Finding the biaxial strain in the (010) plane that gives MgGeN2 (P2_1/c) a target minimum direct gap

At which biaxial strain in the (010) plane does the minimum direct gap of MgGeN2 (P2_1/c) come to 2.24 eV, within 0.01 eV? Calculations with PBEsol in GPAW answer the question. The data set contains runs at -2, -1, 0, +1 and +2 % only.

The first run, at -1 %, gives 2.42 eV. Since the value is too high and one run gives no direction, the next run goes to 0 %. It returns 2.37 eV.

A linear estimate from the last two runs puts the target near +2.6 %. We run at +2 %, the closest setting available, and obtain 2.24 eV. The target, 2.24 eV, is reached within the tolerance, and the search stops.